Al2O3 (R-3c): choice of share of Al replaced by Ga for a target formation energy

WC calculations in SIESTA are used to find the share of Al replaced by Ga that gives Al2O3 (R-3c) a formation energy of -3.126 eV/atom. A result within 0.060 eV/atom counts as a match. Runs are available only at 0, 25, 50, 75 and 100 %.

Starting at 75 % gives a value of -2.235 eV/atom. The result is too high. With only one point, the direction is unknown. A second run at 25 % gives -2.840 eV/atom. The last two points, joined by a straight line, meet the target at about 1 %. The closest setting on offer is 0 %. There the value is -3.147 eV/atom. This lies close enough to the target of -3.126 eV/atom. The search stops after three runs.